Which of 12 crystals of space group P-1 has a formation energy of -1.99 eV/atom, give or take 0.10 eV/atom? To answer this, we calculate the formation energy of one candidate after another, using LDA in VASP. Earlier calculations already give the volume per atom for each candidate, as listed in the following table.

| candidate | volume per atom (Å³) |
|---|---|
| WSe3 | 22.0 |
| HfSiGePbO8 | 10.6 |
| HfGeSn2O8 | 11.3 |
| Si5Pb | 22.3 |
| ZrHfSiGeO8 | 10.4 |
| Al5Cu2 | 14.3 |
| Ca4HfSn3O12 | 12.1 |
| HfWSiGeO8 | 10.0 |
| Pb2SeS | 26.3 |
| Sn3Se2S4 | 22.8 |
| HfGe2SnO8 | 10.6 |
| CsZnBAs2O8 | 14.6 |

Earlier results for crystals of space group P-1 show that those with a larger volume per atom mostly have a higher formation energy, and we use this to guide the choice of candidates.

We begin the search with WSe3, obtaining a formation energy of -0.09 eV/atom. Since we are above the target, the next candidate should have a smaller volume per atom. We choose Ca4HfSn3O12, whose volume per atom is 12.1 Å³, and get -2.97 eV/atom. A straight line through the last two results puts the target at a volume per atom of about 15.5 Å³. Of the candidates left, CsZnBAs2O8 is closest, at 14.6 Å³. It gives -1.95 eV/atom. This matches the target of -1.99 eV/atom, so the search stops after three runs.